## Electron affinity across films that contain beryllium: locating a wanted value

The task is to find which of 11 films that contain beryllium has an electron affinity of 1.578 eV, within 0.100 eV. The electron affinity is calculated for one candidate at a time with HSE06@PBE in GPAW 26.7.0. Before these calculations, the structures had been relaxed with PBEsol.

We start from the band gap of the candidates, taken from earlier calculations and collected in the table below.

```
candidate          crystal structure                     film  band gap (eV)
ZnBeTeS(010)                      Cm                    3.9 Å          3.949
Be2CdHgS4(11-20)                P3m1                    9.3 Å          2.558
BeO(110)                    P4_2/mnm                   14.7 Å          7.158
ZnBe2CdTe3Se(010)                 Cm                   10.3 Å          2.720
Mg2Be4P3N(010)                    Cm                    5.3 Å          1.480
BeTe(110)                zinc blende                    5.9 Å          1.817
Be3Te2O(110)                       –   12 Å, O at the surface          1.370
Mg2BeSi3N6(110)                    –  10 Å, Be at the surface          4.194
BeSnP2(110)                        –   10 Å, P at the surface          1.051
ZnBeO2(110)                    I-42d                    4.5 Å          4.557
Be3Te2Se(110)                      –  12 Å, Se at the surface          2.358
```

Among films that contain beryllium, a larger band gap has mostly gone with a smaller electron affinity in earlier results, and the search uses this to choose the next candidate.

1. The first candidate is BeTe(110), and its electron affinity comes out as 3.976 eV.
2. The result is above the target. We move to a crystal with a larger band gap, ZnBeO2(110) at 4.557 eV, and obtain 3.171 eV.
3. That is too high, so the next candidate has a larger band gap: BeO(110), with 7.158 eV. It gives 1.382 eV.

After three runs, the workflow stops without finding a suitable crystal. The earlier results and the search rule point to a band gap between 4.557 eV and 7.158 eV. No candidate left to try lies in that interval, and the nearest value we obtained was 1.382 eV, for BeO(110).